### Locating a given effective electron mass among crystals that contain tin

The question considered is which of 14 crystals that contain tin reaches an effective electron mass of 0.75 mₑ, with a tolerance of 0.02 mₑ. The effective electron mass is computed candidate by candidate, with PBE in CP2K. Earlier calculations give the following values of band gap for the candidates.

```
candidate      structure  band gap (eV)
Al2GeSnO6             R3            1.2
Zr2HfSnO8           Amm2            2.7
BaSrHfSnO6         F-43m            3.5
ZrHf2Si4SnO16       Immm            2.0
SiSnC3               R3m            0.3
Sr3Ti2SnO9        P4/mmm            1.8
SiGeSn2O8             C2            2.5
Mg4Si2GeSnN8          P1            2.7
ZrSiSn2O8             Cm            3.1
Cs4SnPb3I12           Pm            2.2
GeSn2N4           P2_1/m            0.3
Ge2SnTe2Se          P3m1            0.5
Ba3Zr2SnO9         P-3m1            3.8
Si4Ge5Sn           I-4m2            0.4
```

For crystals that contain tin, earlier results indicate that band gap and effective electron mass mostly rise together. Candidates with a larger band gap are therefore expected to have a larger effective electron mass.

Si4Ge5Sn is taken first. Its effective electron mass comes out as 0.24 mₑ. This result is too low. A crystal with a larger band gap is therefore next. This is Zr2HfSnO8, with a band gap of 2.7 eV. It gives 0.55 mₑ. Too low, so the search moves to a larger band gap. BaSrHfSnO6, with 3.5 eV, gives 0.35 mₑ. BaSrHfSnO6 moved the result away from the target, showing that the band gap is not all that matters. Since the result is below target, Ba3Zr2SnO9 is chosen for its larger band gap of 3.8 eV. It gives 0.75 mₑ. This crystal is the one that was sought, and the search ends here.